Here the goal is a band gap of 4.074 eV for Ca3WO6 (P2_1/c), within 0.007 eV, and the setting to vary is biaxial strain in the (001) plane. All runs use mBJ in VASP 6.6.1. All calculations start from structures already relaxed with PBE. Keep in mind that calculations could only be done for -0.8, 0, +0.8 and +1.6 %.

Starting at 0 %, the result is 4.131 eV. To see which way to go from a value that is too high, a second run at +1.6 % is needed. It gives 4.061 eV. The target lies between the results at 0 % and +1.6 %, so the next run is at +0.8 %, in between. It gives 4.095 eV. No setting hits the target. The target of 4.074 eV lies between the results for +0.8 % and +1.6 %, two neighbouring settings, but neither is within tolerance. The closest is +1.6 % at 4.061 eV, and a straight line between the two results reaches the target at about +1.29 %.

Here are all the runs described above, in the order I made them:

```
strain (%)  band gap (eV)
0                   4.131
1.6                 4.061
0.8                 4.095
```